I had 11 crystals of space group P-6m2 and wanted one with a volume per atom of 11.33 Å³, give or take 0.50 Å³. Using r2SCAN+D3(BJ) in VASP 6.6.1, I calculated the volume per atom for one candidate after another. Here is the mean atomic mass of each candidate, known in advance:

| candidate | mean atomic mass (u) |
|---|---|
| NaGaS2 | 39.21 |
| MgGeN2 | 31.24 |
| TaMoTe2S2 | 99.37 |
| TaMo3Se8 | 91.71 |
| GaSe | 74.35 |
| Nb2WS6 | 62.45 |
| Al3B5N8 | 15.44 |
| HfMo3S8 | 60.24 |
| NbWS4 | 67.50 |
| GaTe | 98.66 |
| GaS | 50.89 |

Earlier results offer a useful hint for crystals of space group P-6m2. Those with a higher mean atomic mass mostly also have a larger volume per atom, so I chose with that in mind.

First up is TaMo3Se8, with a volume per atom of 20.88 Å³.

That is too high, so next comes a crystal with a lower mean atomic mass: NaGaS2, with 39.21 u. It gives 24.30 Å³.

The rule of thumb failed for NaGaS2, whose result moved away from the target. So the mean atomic mass is only part of the picture, and I continued. Since the value is too high, I chose Al3B5N8, with a mean atomic mass of 15.44 u, which is lower. The result is 11.48 Å³.

That value is what I was looking for, so the search ends with this crystal.